The question is at which biaxial strain in the (100) plane the volume per atom of AlGaInAs3 (Imm2) reaches 24.588 Å³, within 0.080 Å³. Calculations with PET-OMAD-S in UPET 0.3.1 answer it. We can run calculations at the following settings only: -1.5, 0, +1.5 and +3 %.

We begin with a run at +1.5 %. This gives 25.041 Å³.

At this point the value is too high. The relevant fact is that stretching a crystal usually gives it more volume. This points to −1.5 % as the next setting. The run gives 24.064 Å³.

Drawing a straight line through the last two results gives about +0.1 % for the target. The nearest setting available is 0 %. It yields 24.534 Å³.

This value is close enough to 24.588 Å³. The search ends after three runs.

All runs from this section appear in the table below. They are given in the order in which they were made.

```
strain (%),volume per atom (Å³)
1.5,25.041
-1.5,24.064
0,24.534
```